**Screening crystals that contain lanthanum for a target density**

Which of 12 crystals that contain lanthanum has a density of 3.494 g/cm³, within 0.200 g/cm³? We calculate the density one candidate at a time with PET-OMAD-S in UPET. For all candidates, the mean atomic mass is available beforehand:

| candidate | mean atomic mass (u) |
|---|---|
| BaLaSi4 (P2/m) | 64.76 |
| LaSn2Pb (P4/mmm) | 145.88 |
| LaScSi (I4/mmm) | 70.65 |
| LaAl2BiO6 (R32) | 49.78 |
| LaPd3 (Cu3Au type) | 114.54 |
| LaMgAg2 (Heusler) | 94.74 |
| LaIn2 (Imma) | 122.85 |
| LaRuSi (P6_3/mmc) | 89.36 |
| LaMg3 (Fm-3m) | 52.96 |
| La2PSe (P4/mmm) | 96.94 |
| LaPb3S4 (Pm-3m) | 111.09 |
| LaBi (rock salt) | 173.94 |

For crystals that contain lanthanum, a higher density has mostly been found together with a higher mean atomic mass, and the selection relies on this.

We start with La2PSe, which gives 5.933 g/cm³. Too high: the next candidate needs a lower mean atomic mass. LaMg3, at 52.96 u, yields 3.381 g/cm³. This crystal meets the target of 3.494 g/cm³ within the tolerance, so the search stops here.